### Worked problem: a target effective hole mass among crystals of four elements

From 10 crystals of four elements, find one with an effective hole mass of 0.488 mₑ, to within 0.080 mₑ. Candidates are calculated singly with PBE in SIESTA 5.4.2. For each candidate, earlier calculations provide the minimum direct gap:

| candidate | structure | minimum direct gap (eV) |
|---|---|---|
| Mg3ZnHg2Te6 | P3m1 | 0.8 |
| TaAlPb2O6 | Amm2 | 1.5 |
| Si4GeSnN8 | R3m | 2.2 |
| Mg2TiSnO6 | R3 | 2.9 |
| Rb2BrClO6 | Cm | 3.6 |
| Sc2GaIn2N5 | Cm | 1.5 |
| Li2TaPO6 | R3 | 3.8 |
| LaSc2BO6 | R32 | 3.5 |
| TaNbAl2O8 | Cm | 3.7 |
| Al5InAs3P3 | Cm | 1.4 |

Earlier results for crystals of four elements show that those with a larger minimum direct gap mostly have a larger effective hole mass. This guides the choice of the next candidate.

Candidate one, Mg2TiSnO6, has an effective hole mass of 1.590 mₑ. To bring the value down, TaAlPb2O6 is taken next, since its minimum direct gap is smaller (1.5 eV). The result is 0.504 mₑ. Since this result meets the target within the tolerance, this crystal is the answer.